# Share of Cd replaced by Zn and the lattice parameter a of CdTe (zinc blende)

At which share of Cd replaced by Zn does the lattice parameter a of CdTe (zinc blende) come to 6.07 Å, within 0.02 Å? The question is addressed by calculations with PBEsol, carried out in VASP. Calculations are available only at 0, 25, 50, 75 and 100 %, so the question can be answered only for these settings.

At 50 %, the initial calculation yields 6.28 Å. Because the value exceeds the target and one run gives no direction, the next calculation is made at 25 %, with the result 6.39 Å.

According to a linear estimate from the last two runs, the target lies at about 98 %. A run at the nearest available setting, 100 %, gives 6.07 Å. Since the target of 6.07 Å is met within the tolerance, the search stops here.